This memo reports a search among 11 crystals that contain bismuth for one with a Debye temperature of 243.7 K, to within 10.0 K. Candidates are calculated one after another with SevenNet-l3i5 using SevenNet.

From earlier calculations, the volume per atom of each candidate is:

| candidate | volume per atom (Å³) |
|---|---|
| Ag3Bi2SbTe6 (P-3m1) | 29.60 |
| SrBiSbO6 (P312) | 15.95 |
| CsLaBi2O7 (P4/mmm) | 18.15 |
| KRu2BiO6 (Imm2) | 12.54 |
| GaBiO3 (Imma) | 12.09 |
| Mg2Bi (I4/mmm) | 25.73 |
| GaBiO4 (P3_121) | 17.12 |
| Sr2FeBiO6 (P4/mmm) | 14.05 |
| Sr2BiSbO6 (C2/m) | 15.29 |
| LaAl2BiO6 (Fm-3m) | 11.00 |
| YScAlBiO6 (R3) | 12.78 |

Guided by earlier results for crystals that contain bismuth, where a larger volume per atom mostly came with a lower Debye temperature, the search picks candidates accordingly. The first candidate is LaAl2BiO6, and its Debye temperature comes out as 561.8 K. Next, Ag3Bi2SbTe6, picked for its larger volume per atom of 29.60 Å³ because the last value was too high. It returns 161.4 K. On a linear estimate, the target corresponds to a volume per atom of about 25.78 Å³. Running Mg2Bi, the closest remaining candidate at 25.73 Å³, gives 144.8 K. Contrary to the trend, Mg2Bi moves the result away from the target. The search proceeds with volume per atom as a rough guide only. Next, CsLaBi2O7, picked for its smaller volume per atom of 18.15 Å³ because the last value was too low. It returns 248.4 K. That matches the target of 243.7 K, and the search ends after four runs.